Runs with MACE-MPA-0 in MACE are used to find the share of O replaced by N at which the lattice parameter c of TiNbO4 (Imm2) equals 8.9136 Å within 0.0200 Å. Calculations are available only at the following settings: 0, 6.25, 12.5 and 25 %.

We start at 25 % and obtain 8.7499 Å.
The opening run took the outermost setting and fell short of the target. This leaves a single direction open. Moving to 12.5 % gives 8.9085 Å.
Here the result meets the tolerance, and the search ends.